## Looking through crystals of three elements for the required effective electron mass

Among 11 crystals of three elements, I am looking for one with an effective electron mass of 0.121 mₑ, within 0.020 mₑ. I calculate the effective electron mass one candidate at a time with LDA in CP2K 2026.2. I did not relax the structures in this step. They come from an earlier relaxation with r2SCAN+D3(BJ). Earlier calculations already provide the minimum direct gap of each candidate. I list these values here.

| candidate | structure | minimum direct gap (eV) |
|---|---|---|
| In2Ge4O11 | P-1 | 1.0 |
| AlB6N7 | Fmm2 | 3.6 |
| ZnSi2H6 | P2_1/c | 2.7 |
| Ga2TeSe | P6_3mc | 0.4 |
| Mo2TeS3 | Cm | 1.3 |
| MoTeS | R3m | 1.4 |
| Ga4Se3S | Cm | 0.9 |
| MgSn3O4 | I4mm | 1.7 |
| In2TeSe | C2/m | 0.6 |
| ScSiSe3 | R-3 | 1.3 |
| InB6N7 | Fmm2 | 3.3 |

Earlier results for crystals of three elements indicate that the effective electron mass tends to be larger when the minimum direct gap is larger, so I chose candidates with this in mind. The first calculation, for MgSn3O4, gives 0.462 mₑ. The value is above the target. I therefore chose In2TeSe, with its smaller minimum direct gap of 0.6 eV, and got 0.150 mₑ. From a linear estimate over the last two runs, the minimum direct gap should be about 0.5 eV. The closest remaining candidate is Ga2TeSe at 0.4 eV, which gives 0.102 mₑ. This is the crystal I was looking for, so the search ends after three runs.